Which of 13 aluminium-doped crystals that contain nitrogen has a change in volume per atom of 1.0 % within 0.1 %? Candidates calculated in turn with PBEsol using the unnamed plane-wave code.

Candidates with their distance to the site's neighbours, as calculated before:

```
candidate	crystal structure	defect	mean distance to neighbours (Å)
Zn3N2	Ia-3	Al-doped, cell of 40 atoms	1.925
SiGe4SnN8	I-4	Al-doped, cell of 28 atoms	1.873
ScN	zinc blende	Al-doped, cell of 32 atoms	1.947
LiGe2N3	Cmc2_1	Al-doped, cell of 36 atoms	1.869
WN	WC type	Al-doped, cell of 36 atoms	2.126
YSc2Ga2N5	R-3m	Al-doped, cell of 30 atoms	2.130
TiSiN2O	Cc	Al-doped, cell of 30 atoms	1.833
SiGe5N8	Pm	Al-doped, cell of 28 atoms	1.857
Ge3Sn3N8	Pm	Al-doped, cell of 28 atoms	1.880
Ga3InN4	P6_3mc	Al-doped, cell of 32 atoms	1.912
CuCSN	R3m	Al-doped, cell of 52 atoms	1.730
SiGeN2O	P2_1	Al-doped, cell of 30 atoms	1.819
Sn3N4	P31c	Al-doped, cell of 28 atoms	1.887
```

For aluminium-doped crystals that contain nitrogen, earlier results give a trend: where the distance to the site's neighbours is larger, the change in volume per atom is mostly smaller. The choice of candidates follows this.

Start with Al-doped WN: −0.7 %.

To bring the result up, Al-doped ScN is calculated next, with a smaller distance to the site's neighbours of 1.947 Å. It gives −1.8 %.

Against the heuristic: Al-doped ScN is further from the target. Distance to the site's neighbours is not all that counts. Continuing. To bring the result up, Al-doped CuCSN is calculated next, with a smaller distance to the site's neighbours of 1.730 Å. It gives 1.0 %.

That meets the target of 1.0 %, so this crystal is the one looked for. Stopped after three runs.